### Identification of a crystal of prescribed formation energy among crystals that contain hafnium

Calculations with r2SCAN in VASP were performed for one candidate at a time, in order to identify among 14 crystals that contain hafnium one whose formation energy is -3.279 eV/atom, within 0.100 eV/atom. The following table gives the mean nearest-neighbour distance of the candidates, taken from earlier calculations.

\begin{tabular}{lr}
\hline
candidate & mean nearest-neighbour distance (Å) \\
\hline
HfPt3Si4 (Pm) & 2.4690 \\
HfSnPb2O6 (P4mm) & 2.1429 \\
HfSiO4 (P-42\_1m) & 1.8309 \\
Hf2NiPtGe2 (P-4m2) & 2.5553 \\
ZrHf3WMoN6 (R3) & 2.2296 \\
HfTi2SiO8 (Immm) & 1.8720 \\
HfTiSi2Ge2 (F222) & 2.6229 \\
Hf2TaW2C5 (C2/m) & 2.1930 \\
HfAlNi (P-62m) & 2.5479 \\
HfO2 (fluorite) & 2.1788 \\
HfSn3O8 (C222) & 2.0522 \\
HfTi2SnO8 (Imm2) & 1.9732 \\
Hf4TiN5 (I4/mmm) & 2.2024 \\
HfTi4VN6 (P3m1) & 2.1246 \\
\hline
\end{tabular}

Among crystals that contain hafnium, a larger mean nearest-neighbour distance has been found in earlier results to go mostly with a higher formation energy, and the choice of candidates was guided accordingly. The search was begun with Hf2TaW2C5, for which -0.582 eV/atom was obtained. A crystal with a smaller mean nearest-neighbour distance was needed after this high value, and HfSiO4, at 1.8309 Å, was calculated, giving -3.244 eV/atom. Since the result corresponds to the target of -3.279 eV/atom, this crystal was taken as the one sought.